r2SCAN calculations in the unnamed code are used to find at which strain along [001] under uniaxial stress the mean nearest-neighbour distance of Ir5Ru (C2/m) equals 2.6381 Å, within 0.0030 Å. The accessible settings are limited to -3.6, -2.4, -1.2 and 0 %, and no intermediate values can be run.

Starting at 0 %, the result is 2.6987 Å. It is known that stretching a crystal usually moves its atoms apart. With the current value too high, the search moves to -2.4 %, and the run returns 2.6616 Å. Next, a linear estimate through the last two runs gives about -3.9 %, so the run is made at -3.6 %, the nearest available. It gives 2.6399 Å. Here the result falls within the tolerance, which concludes the search.